## Screening of crystals of space group R32 for a wanted mean nearest-neighbour distance

To identify which of 14 crystals of space group R32 reaches a mean nearest-neighbour distance of 2.368 Å, within 0.020 Å, the candidates are calculated in turn with PBE in VASP 6.6.1.

Each candidate is listed below with its mean atomic mass, known in advance.

| candidate | mean atomic mass (u) |
|---|---|
| Ta3Nb3P2C4 | 77.6 |
| KLiNb2O6 | 32.8 |
| LaYSc2O6 | 41.4 |
| BaHfTi2O6 | 50.8 |
| LiVC2O6 | 17.8 |
| InFeO3 | 43.7 |
| ZnSnO3 | 46.4 |
| BaSc2NbO6 | 41.6 |
| SrSc2NbO6 | 36.6 |
| LaAl2AsO6 | 36.4 |
| ZnSiO3 | 28.3 |
| NbRu11 | 100.4 |
| CeGa2PbO6 | 58.3 |
| CaSc2NbO6 | 31.9 |

Earlier results for crystals of space group R32 indicate that a higher mean atomic mass mostly comes with a larger mean nearest-neighbour distance, and the candidates are chosen with this in mind.

As the first candidate, SrSc2NbO6 is calculated, and its mean nearest-neighbour distance comes out as 2.016 Å. The result falls short of the target, and a candidate with a higher mean atomic mass is therefore chosen, namely CeGa2PbO6 (58.3 u). It yields 2.074 Å. The value lies below the target. The next candidate, Ta3Nb3P2C4, has a higher mean atomic mass (77.6 u) and yields 2.207 Å. Too low a value is obtained, so the search moves to a higher mean atomic mass. For NbRu11, with 100.4 u, the result is 2.651 Å. The search ends without a match. The mean atomic mass of the wanted crystal is placed between 77.6 u and 100.4 u by the results so far and by the rule that guided the search. None of the candidates not yet tried lies in that range. Closest was Ta3Nb3P2C4, at 2.207 Å.